Which pressure gives GaInAg2S4 (I-4) a density of 4.85 g/cm³, to within 0.03 g/cm³? This is determined by calculations with PBE in ABINIT. Only the settings 0, 1, 2 and 4 GPa are available for runs.

At 0 GPa, the result is 4.63 g/cm³. The result so far is too low, and pressure raises the density. This points to 1 GPa. Result: 4.71 g/cm³. The last two results, joined by a straight line, reach the target at about 2.7 GPa. At 2 GPa, the nearest available setting, the result is 4.79 g/cm³. Still short of the target in the same direction, so the next run is at 4 GPa. It gives 4.92 g/cm³. The search ends without a match. Interpolating linearly between 2 GPa and 4 GPa puts 4.85 g/cm³ near 2.9 GPa, but no available setting lies there. 2 GPa comes closest, at 4.79 g/cm³.